For NbP (I4_1md), the biaxial strain in the (100) plane was sought at which the mean nearest-neighbour distance equalled 2.510 Å to within 0.002 Å. All runs used PBE in VASP 6.6.1. The available runs covered -4.5, -3, -1.5 and 0 %, and nothing in between or beyond.

The search started at 0 %, which gave 2.540 Å. Because stretching a crystal usually moves its atoms apart, and because the value so far was too high, the search continued with -1.5 %. This run gave 2.525 Å.

A straight-line estimate through the last two results gave roughly -3.0 %. Rounded to the nearest available setting, -3 %, this yielded 2.510 Å. The tolerance was met, and the search ended here.

The runs described above are listed below in the order in which they were carried out.

```
strain (%)  mean nearest-neighbour distance (Å)
0                                         2.540
-1.5                                      2.525
-3                                        2.510
```